Finding a crystal with a target ionisation energy among films that contain antimony

I looked for a crystal among 8 films that contain antimony whose ionisation energy is 4.6 eV to within 0.1 eV, computing one at a time with PBEsol in VASP. All structures had been relaxed with r2SCAN before these runs.

Here are the candidates with their band gap, taken from earlier calculations:

```
candidate	crystal structure	film	band gap (eV)
In6SbAs2P3(10-10)	P31m	19.5 Å	0.46
PbSbAsO6(11-20)	P312	10.4 Å	2.59
Ga2SbAs(11-20)	P3m1	10.6 Å	0.78
AlGa2In2Sb5(11-20)	R3m	4.5 Å	1.11
CdSiSbN(11-20)	P3m1	9.8 Å	0.68
Al6SbAs3P2(010)	Cm	12.1 Å	1.36
InSb(110)	zinc blende	9.3 Å	0.71
GaSb(10-10)	wurtzite	7.6 Å	0.51
```

For films that contain antimony, previous calculations show band gap and ionisation energy mostly rising together: a larger band gap, a higher ionisation energy. The choice follows from that. First candidate AlGa2In2Sb5(11-20), result 4.9 eV. Too high. A smaller band gap should help, so Ga2SbAs(11-20) (0.78 eV) comes next and yields 4.8 eV. Above the target. A smaller band gap is tried with CdSiSbN(11-20) (0.68 eV), which gives 4.8 eV. Since the value is too high, the next candidate is GaSb(10-10), whose band gap is smaller (0.51 eV). Result: 4.6 eV. That is the one, so no further candidates need to be checked.